## Which value of the biaxial strain in the (0001) plane brings NbMnAs2 (P-3m1) to the wanted density

To see where the density of NbMnAs2 (P-3m1) comes to 7.90 g/cm³ within 0.01 g/cm³, I varied the biaxial strain in the (0001) plane and calculated each case with PBEsol in VASP. Of all the settings, only -2, -1, 0, +1 and +2 % are open to me for runs.

My first run, at 0 %, gave 7.83 g/cm³. The value so far was too low. Since stretching a crystal usually lowers its density, I knew which side to go to, and the next run at -2 % gave 7.98 g/cm³.

Following a straight line through the last two results, I expected the target near -0.9 %. So I tried -1 %, the nearest setting, and got 7.90 g/cm³. This meets the target of 7.90 g/cm³ within the tolerance, and I ended the search after three runs.